**Screening crystals of three elements by refractive index**

There are 16 crystals of three elements to choose from. We want one with a refractive index of 1.85, give or take 0.04. We calculate one candidate at a time with PBEsol in VASP 6.6.1. The following table gives the band gap of every candidate, taken from earlier calculations.

<table>
<tr><th>candidate</th><th>structure</th><th>band gap (eV)</th></tr>
<tr><td>Si2N2O</td><td>Imm2</td><td>4.749</td></tr>
<tr><td>NaAlTe2</td><td>I-42d</td><td>2.135</td></tr>
<tr><td>Cs3Br2Cl</td><td>P-3m1</td><td>4.647</td></tr>
<tr><td>MgSnN2</td><td>R-3m</td><td>1.901</td></tr>
<tr><td>RbLiO</td><td>Pnma</td><td>2.447</td></tr>
<tr><td>MgZn2Te3</td><td>Imm2</td><td>1.508</td></tr>
<tr><td>SrMgSe2</td><td>R-3m</td><td>2.147</td></tr>
<tr><td>SrNb2O6</td><td>P4/mmm</td><td>1.479</td></tr>
<tr><td>Li8SeS3</td><td>Pm-3m</td><td>2.916</td></tr>
<tr><td>Li4I3Cl</td><td>Pm-3m</td><td>4.102</td></tr>
<tr><td>MgZn5S6</td><td>P3m1</td><td>2.151</td></tr>
<tr><td>Mg5ZnS6</td><td>P31m</td><td>3.096</td></tr>
<tr><td>Li3PO4</td><td>Pmn2_1</td><td>5.951</td></tr>
<tr><td>Ba4TeSe3</td><td>Pm-3m</td><td>1.699</td></tr>
<tr><td>RbNa3F4</td><td>Pm-3m</td><td>4.679</td></tr>
<tr><td>Li2SiO3</td><td>Cmc2_1</td><td>5.154</td></tr>
</table>

I used a trend from earlier results for crystals of three elements. In these, a larger band gap mostly comes with a lower refractive index.

1. Our first candidate is Ba4TeSe3, with a calculated refractive index of 2.39.
2. This is too high. So we pick a crystal with a larger band gap: Mg5ZnS6, with 3.096 eV. It gives 2.09.
3. A straight line through the last two results puts the target at a band gap of about 4.214 eV. Of the crystals left, Li4I3Cl comes closest, at 4.102 eV. It gives 2.00.
4. We draw a straight line through the last two results. It meets the target at a band gap of about 5.779 eV. The nearest remaining crystal is Li3PO4 (5.951 eV). Its result is 1.60.
5. From the last two results, a straight line suggests a band gap near 4.795 eV. We take Si2N2O, whose band gap is 4.749 eV. The result is 1.84.

This result is within the tolerance, so the search is over. This is the crystal we wanted.